Problem: among 13 crystals that contain copper, find one with a formation energy within 0.0400 eV/atom of -0.7679 eV/atom. Method: MACE-MPA-0, in MACE, calculating one candidate after another.

Earlier calculations give the mean nearest-neighbour distance of each candidate, listed in the table below.

<table>
<tr><th>candidate</th><th>mean nearest-neighbour distance (Å)</th></tr>
<tr><td>NiCu9 (P-6m2)</td><td>2.5496</td></tr>
<tr><td>TiGaNiCu (P4mm)</td><td>2.5580</td></tr>
<tr><td>Cu2Rh (Immm)</td><td>2.6078</td></tr>
<tr><td>ZnCuGe2O6 (R3)</td><td>1.9236</td></tr>
<tr><td>InNi3CuAg (P3m1)</td><td>2.5630</td></tr>
<tr><td>Cu2PbO2 (I4_1/amd)</td><td>1.9808</td></tr>
<tr><td>ZrCuN2 (R-3m)</td><td>2.2216</td></tr>
<tr><td>Al3CoNiCu (Amm2)</td><td>2.4255</td></tr>
<tr><td>Rb2Ti2Cu2PN3 (Fmm2)</td><td>2.2201</td></tr>
<tr><td>NiCu5 (R-3m)</td><td>2.3946</td></tr>
<tr><td>Ti6CuIr (Pm-3)</td><td>2.5399</td></tr>
<tr><td>Co5Cu2Ag (Pm)</td><td>2.4839</td></tr>
<tr><td>Al2Ni3Cu (P4/mmm)</td><td>2.4667</td></tr>
</table>

We can be guided by a trend seen before in crystals that contain copper: those with a larger mean nearest-neighbour distance mostly have a higher formation energy.

Our first choice is Ti6CuIr, which gives -0.3096 eV/atom.

The result is above the target. The next candidate should have a smaller mean nearest-neighbour distance, so we take NiCu5 (2.3946 Å) and obtain 0.4206 eV/atom.

For NiCu5 the result moved the wrong way. The mean nearest-neighbour distance is a useful guide but not a complete one, so we continue. We are above the target, so we move to ZnCuGe2O6, with a smaller mean nearest-neighbour distance of 1.9236 Å. Its result is -1.4115 eV/atom.

Too low. We therefore choose ZrCuN2, whose mean nearest-neighbour distance is larger (2.2216 Å), and find -0.5257 eV/atom.

The linear estimate from the last two results is a mean nearest-neighbour distance of about 2.1401 Å. We take Rb2Ti2Cu2PN3, whose mean nearest-neighbour distance of 2.2201 Å is nearest, and obtain -0.5465 eV/atom.

Too high. We therefore choose Cu2PbO2, whose mean nearest-neighbour distance is smaller (1.9808 Å), and find -0.7590 eV/atom.

This is the crystal we were looking for, so the search ends after six runs.